We search for the biaxial strain in the (100) plane that brings the in-plane stress of ZrHf2TiSe8 (P2) to 1.01 GPa within 0.20 GPa, using rev-vdW-DF2 in VASP. Runs are available at -1.6, -0.8, +0.8 and +1.6 % and at no other setting.

The first run, at +1.6 %, gives 1.96 GPa.
With the value too high, the study turns to the side that the physics favours, because more stretching needs more tensile stress. It runs -0.8 % and obtains -1.01 GPa.
A straight line through the last two runs reaches the target at about +0.83 %. The nearest available setting, +0.8 %, gives 0.99 GPa.
The value is close enough to the target, so the search concludes after three runs.